## Finding the biaxial strain in the (111) plane that gives HfPtSi (half-Heusler) a chosen in-plane stress

The task is to find the biaxial strain in the (111) plane at which the in-plane stress of HfPtSi (half-Heusler) reaches 4.493 GPa, within 0.500 GPa. We answer this with rSCAN calculations in VASP 6.6.1. Runs are limited to -1.5, -0.75, +0.75 and +1.5 %, and no other setting can be chosen.

Our first setting is -1.5 %. The result is -4.987 GPa. The current value is too low. Since more stretching needs more tensile stress, the next setting has to lie on the side that corrects this, which is -0.75 %. It gives -2.454 GPa. From a straight line through the last two points, the target should lie near +1.31 %. The nearest setting we can use is +1.5 %, and it gives 4.631 GPa. With that, the target is reached within the tolerance and the workflow stops.

All runs described so far are summarized below, listed in the order they were performed.

| strain (%) | in-plane stress (GPa) |
|---|---|
| -1.5 | -4.987 |
| -0.75 | -2.454 |
| 1.5 | 4.631 |